This search looked for the biaxial strain in the (10-10) plane that gave Cs4HfSnCl12 (R-3m) an in-plane stress of 0.51 GPa, within 0.07 GPa. The in-plane stress was calculated with PBEsol, using VASP 6.6.1. The only settings at which runs could be carried out were -3, -1.5, +1.5 and +3 %.

The search began at -3 %, with a result of -0.81 GPa. At this point the value was too low. From physics, more stretching needs more tensile stress. Following this, -1.5 % was run next and gave -0.37 GPa. A linear estimate based on the last two runs gave about +1.5 %. The run at the nearest available setting, +1.5 %, gave 0.30 GPa. A straight line through the last two runs reached the target at about +2.4 %. The nearest available setting was +3 %, which gave 0.53 GPa. This result was close enough to the target of 0.51 GPa, and the search was stopped after four runs.